## Finding the right Young's modulus among crystals of space group P-43m

We look for a Young's modulus of 42.12 GPa, within 10.00 GPa, among 11 crystals of space group P-43m. The Young's modulus is calculated with PET-OMAD-S+D3(BJ) in UPET 0.3.1, one candidate at a time.

First, the volume per atom of every candidate. Earlier calculations give these values:

\begin{tabular}{lr}
\hline
candidate & volume per atom (Å³) \\
\hline
AlB3P4 & 13.38 \\
Al4SbAs3 & 23.66 \\
B4As3N & 11.23 \\
Al4AsP3 & 20.50 \\
Cu4BrCl3 & 18.60 \\
AlGa3P4 & 19.66 \\
Cd4Se3S & 26.41 \\
SnC7 & 7.86 \\
Al4As3P & 21.64 \\
Cu4Br3Cl & 20.19 \\
Cd4SeS3 & 24.81 \\
\hline
\end{tabular}

Among crystals of space group P-43m, a larger volume per atom mostly goes with a lower Young's modulus, according to earlier results. That helps us pick the next candidate. We begin with B4As3N and get 321.46 GPa. This is too high, so we go to a crystal with a larger volume per atom. That is Al4As3P, with 21.64 Å³. Its result is 95.81 GPa. The linear estimate from the last two results is a volume per atom of about 24.12 Å³. Al4SbAs3, at 23.66 Å³, is the nearest one left. Its result is 87.15 GPa. The result is too high. We move to a larger volume per atom and take Cd4SeS3 (24.81 Å³). It gives 40.79 GPa. It meets the target within the tolerance. We have found our crystal.